Setting the strain along [001] under uniaxial stress to get the target phonon-limited electron mobility at 300 K along the stress for GaInAsP (Pmm2)

I wanted to find the strain along [001] under uniaxial stress at which GaInAsP (Pmm2) has a phonon-limited electron mobility at 300 K along the stress of 4323.18 cm²/(V s) (tolerance 10.00 cm²/(V s)), so I ran VASP with r2SCAN at several settings. The mobility also draws on other calculations: HSE06 bands from VASP, and GGA electron–phonon couplings from Quantum ESPRESSO. The settings available to me are -3.6, -2.4, -1.2 and 0 %, and nothing in between.

At 0 %, the first result was 4569.28 cm²/(V s).

The value from my first run was too high, and that run had used the last setting available in that direction. That left one side only, so I tried -1.2 % and got 4440.40 cm²/(V s).

The last two runs, joined by a straight line, point to about -2.3 %. I went with -2.4 %, the closest I could do, which gave 4318.23 cm²/(V s).

Close enough to the target, so I stopped here.